Out of 10 crystals of space group P-43m, which one has a transverse speed of sound of 1.6 km/s, within 0.2 km/s? We calculate transverse speed of sound one candidate at a time with SevenNet-l3i5 in SevenNet 0.13.0.

Earlier calculations give us the mean nearest-neighbour distance for each candidate, listed here:

<table>
<tr><th>candidate</th><th>mean nearest-neighbour distance (Å)</th></tr>
<tr><td>SiSn3C4</td><td>2.033</td></tr>
<tr><td>FeCu3S4</td><td>2.192</td></tr>
<tr><td>B4P3N</td><td>1.766</td></tr>
<tr><td>Si4Ge3C</td><td>2.127</td></tr>
<tr><td>Al7GaAu4</td><td>2.624</td></tr>
<tr><td>B4PN3</td><td>1.640</td></tr>
<tr><td>Be3CdTe4</td><td>2.544</td></tr>
<tr><td>V4Co4Si3Ge</td><td>2.360</td></tr>
<tr><td>V4Fe4BiAs3</td><td>2.421</td></tr>
<tr><td>Rb4MoS4</td><td>2.797</td></tr>
</table>

Here's a helpful pattern: among crystals of space group P-43m, the mean nearest-neighbour distance and the transverse speed of sound tend to move in opposite directions. A larger mean nearest-neighbour distance mostly means a lower transverse speed of sound.

1. We start with SiSn3C4, and its transverse speed of sound comes out at 3.6 km/s.
2. Since the result is above the target, we pick V4Fe4BiAs3 with its larger mean nearest-neighbour distance of 2.421 Å. That gives 2.2 km/s.
3. A straight line through the last two results puts the target at a mean nearest-neighbour distance of about 2.587 Å. The closest remaining candidate is Al7GaAu4, at 2.624 Å, and it gives 1.5 km/s.

This one meets the target of 1.6 km/s within the tolerance, which makes it the crystal we were after.